## Target formation energy search across crystals that contain gallium

We go through 11 crystals that contain gallium one at a time, computing the formation energy with PBE+U in VASP, until one lands within 0.090 eV/atom of -1.815 eV/atom.

We already have the mean atomic mass of each candidate, listed here:

| candidate | structure | mean atomic mass (u) |
|---|---|---|
| NaMnGaF6 | P-31c | 29.1 |
| Gd2MnGa8 | P4/mmm | 84.3 |
| GdAl4Ga4Cu4 | I4/mmm | 61.4 |
| EuMgGa | Pnma | 82.0 |
| MnGa4O7 | Cmcm | 37.2 |
| Gd3Ga2Cu6 | Im-3m | 90.2 |
| GaIn2Co3O9 | Cmcm | 41.3 |
| GdGa8Cu4 | Fmmm | 74.6 |
| Eu2Ga9Ru5 | I4/mmm | 89.8 |
| Ba2GaFeO5 | Ima2 | 53.4 |
| Gd2Al5Ga2Ag | P4mm | 69.7 |

Among crystals that contain gallium, a higher mean atomic mass mostly goes with a higher formation energy, according to earlier results. The search uses this to pick candidates.

1. We start with GdAl4Ga4Cu4 and get -0.270 eV/atom.
2. That is too high, so we move to a crystal with a lower mean atomic mass: MnGa4O7, at 37.2 u. It gives -2.206 eV/atom.
3. The linear estimate from the last two results points to a mean atomic mass near 42.1 u. The closest remaining candidate is GaIn2Co3O9, at 41.3 u. Result: -1.605 eV/atom.

End of search: three runs give no match. Going by the rule and the results, the wanted crystal needs a mean atomic mass from 37.2 u to 41.3 u. The remaining candidates all lie outside that window, and GaIn2Co3O9 comes closest with -1.605 eV/atom.